# Biaxial strain in the (001) plane and the density of Ga4SbAs2P (P-42m): locating a target value

Exercise: at which biaxial strain in the (001) plane does the density of Ga4SbAs2P (P-42m) reach 5.043 g/cm³, within 0.008 g/cm³? We answer this with calculations using PBEsol in GPAW 26.7.0. A calculation is possible at 0, +1, +2 and +3 %, but at no other setting.

The first setting is 0 %. The value there is 5.093 g/cm³. We have a value that is too high. It is known that stretching a crystal usually lowers its density. This points to +1 % as the next setting. That run gives 5.040 g/cm³. The result lies within the tolerance. We are done after two runs. The exact target of 5.043 g/cm³ would lie at about +0.94 %, by interpolation between the runs.